At what strain along [0001] under uniaxial stress does the mean nearest-neighbour distance of LaCeBr6 (P-6) reach 3.1005 Å, within 0.0030 Å? Calculations with MACE-MPA-0 in MACE 0.3.16 answer this. For this search, the available settings are -1.5, 0, +1.5 and +3 %. Values in between cannot be calculated.

At 0 %, the first run gives 3.0674 Å. Here the result is too low. It is known that stretching a crystal usually moves its atoms apart. Following this, we try +3 %. It yields 3.1025 Å. Close enough. The target of 3.1005 Å is reached, and the search ends after two runs.